## Selecting from crystals that contain magnesium by effective electron mass

The question was which of 14 crystals that contain magnesium had an effective electron mass of 0.23 mₑ, within 0.02 mₑ. The effective electron mass was calculated for one candidate at a time with PBE in CP2K. Relaxation of the crystal structures had been carried out beforehand with PBEsol.

The table below lists the band gap of the candidates, as obtained in earlier calculations.

```json
[
  {"candidate": "Mg6TeSeS4", "structure": "P3", "band gap (eV)": 2.7},
  {"candidate": "Na2MgGeO4", "structure": "C2/m", "band gap (eV)": 2.8},
  {"candidate": "MgCd2Te2Se", "structure": "P3m1", "band gap (eV)": 0.6},
  {"candidate": "MgZn5Te6", "structure": "R3", "band gap (eV)": 1.3},
  {"candidate": "MgAlInO4", "structure": "R3m", "band gap (eV)": 2.6},
  {"candidate": "MgGa2Se2S2", "structure": "C2", "band gap (eV)": 2.2},
  {"candidate": "MgZn3Si4N8", "structure": "P1", "band gap (eV)": 3.5},
  {"candidate": "SrMgHfTiO6", "structure": "Pmm2", "band gap (eV)": 2.7},
  {"candidate": "Mg2Cd2SiGeO8", "structure": "Imm2", "band gap (eV)": 1.8},
  {"candidate": "MgSc2S4", "structure": "spinel", "band gap (eV)": 1.5},
  {"candidate": "Mg2HfTiO6", "structure": "Fm-3m", "band gap (eV)": 1.2},
  {"candidate": "MgZn3Te4", "structure": "Pm", "band gap (eV)": 1.3},
  {"candidate": "Lu2MgO4", "structure": "I4/mmm", "band gap (eV)": 3.3},
  {"candidate": "Mg3Zn2O5", "structure": "R-3m", "band gap (eV)": 2.8}
]
```

Previous results for crystals that contain magnesium indicated that the band gap and the effective electron mass mostly rose together, with a larger band gap usually meaning a larger effective electron mass. This informed the selection. For the first candidate, MgAlInO4, the calculation gave an effective electron mass of 0.31 mₑ. To bring the value down, the search moved to a smaller band gap: MgGa2Se2S2, with 2.2 eV, gave 0.21 mₑ. This crystal met the target within the tolerance, which concluded the search after two runs.